Using PBE in VASP, runs on SrTi2PbO6 (P4/mmm) are made at several values of pressure until the band gap comes to 1.42 eV, within 0.01 eV. It should be recorded that runs were possible at 0, 5, 10 and 20 GPa and at no other settings.

At 0 GPa, the result was 1.58 eV. Because the first run was made at the extreme setting and its result was too high, the search can proceed in one direction only. The run at 5 GPa followed and gave 1.54 eV.

A linear estimate from the last two results places the target near 20.0 GPa. The run at 20 GPa, the closest setting available, gave 1.42 eV. The target is thus met within the tolerance, and the search concludes.